Choosing a crystal with a set mean nearest-neighbour distance from a group of crystals that contain lead

This search looked for a crystal among 15 crystals that contain lead with a mean nearest-neighbour distance of 2.62 Å, within 0.04 Å. The mean nearest-neighbour distance was computed one candidate at a time, with r2SCAN in VASP. The following table lists the candidates with their mean atomic mass, which did not need to be calculated.

```
candidate   structure  mean atomic mass (u)
TiNbPb2O6        Pmm2                    65
Hg3PbTe4        P-43m                   165
AlPbP            P3m1                    88
Hf3SnPb2O9     P4/mmm                    81
SnPbPBr          P2/m                   109
PbZrO3           Pnma                    69
WPb3S6          Fm-3m                   100
Na2MgPb      P6_3/mmc                    69
PbS            P6_3mc                   120
Ge5Pb3             Pm                   123
CdPb4Te5         C2/m                   158
ZnPbSeS          Pmm2                    96
Sn2Pb2Se3S     I4/mmm                   115
Pb6Te3Se2S         Cm                   151
Pb8Se5S3         Pmmm                   134
```

Earlier results for crystals that contain lead showed that those with a higher mean atomic mass mostly had a larger mean nearest-neighbour distance, and this was used to guide the choice of candidates.

I started with TiNbPb2O6, which gave 2.10 Å.

The value was too low. The next candidate therefore had a higher mean atomic mass: Sn2Pb2Se3S, with 115 u, which gave 3.00 Å.

A linear estimate from the last two results placed the target at a mean atomic mass of about 94 u. The nearest candidate left was ZnPbSeS (96 u), which gave 2.52 Å.

From a straight line through the last two results, the target corresponded to a mean atomic mass of about 100 u. Among the candidates left, WPb3S6 was nearest at 100 u. Its result was 2.63 Å.

This matched the target of 2.62 Å, and the search was stopped.